# Locating the wanted elastic constant C11 among crystals that contain scandium

Task: find which of 12 crystals that contain scandium has an elastic constant C11 of 184.6 GPa, within 7.0 GPa. The elastic constant C11 is calculated for one candidate at a time with MACE-MPA-0 in MACE.

The volume per atom of every candidate is known from earlier calculations and is listed below.

| candidate | volume per atom (Å³) |
|---|---|
| La2ScTiO6 (Fm-3m) | 12.81 |
| ScIn3O6 (R3) | 12.93 |
| Sc3InO (Pm-3m) | 17.96 |
| Sc5PN4 (R-3m) | 12.70 |
| GdSc2InO6 (P-3m1) | 12.45 |
| Sc3AlInN5 (R3m) | 11.20 |
| GdScO3 (P-3m1) | 12.82 |
| LaSc2AlO6 (R3) | 12.24 |
| LuScO3 (P-3m1) | 11.94 |
| ScCoBC (P4mm) | 10.65 |
| RbMgScN2 (P-4m2) | 20.58 |
| ScCrAu2O4 (P-3m1) | 13.40 |

In earlier results on crystals that contain scandium, volumes per atom and elastic constants C11 mostly move in opposite directions, a larger volume per atom going with a lower elastic constant C11. The search relies on this. The first candidate is La2ScTiO6, with an elastic constant C11 of 317.7 GPa. To lower the result, Sc3InO is tried, with a larger volume per atom of 17.96 Å³. It gives 153.5 GPa. Too low. A candidate with a smaller volume per atom is next, ScCrAu2O4 (13.40 Å³), which gives 181.5 GPa. With this crystal the target 184.6 GPa is met, and the search ends after three runs.